The goal is a uniaxial stress of 0.5 GPa for Si3Sb4 (P6_3/m), within 0.1 GPa. We vary the strain along [1-100] under uniaxial stress and calculate each setting with PET-OMAD-S in UPET. We pick the answer from -3, -1.5, +1.5 and +3 %, because those are the only settings we can run.

We start at +3 % and get 0.8 GPa. The current value is too high. Physics tells us that more stretching needs more tensile stress. On that basis we pick +1.5 % next and get 0.3 GPa. We find no setting that hits 0.5 GPa. The results for +1.5 % and +3 % sit on either side of it, both outside the tolerance. Of the two, +1.5 % is closer, with 0.3 GPa. A straight line through both results crosses 0.5 GPa near +2.1 %.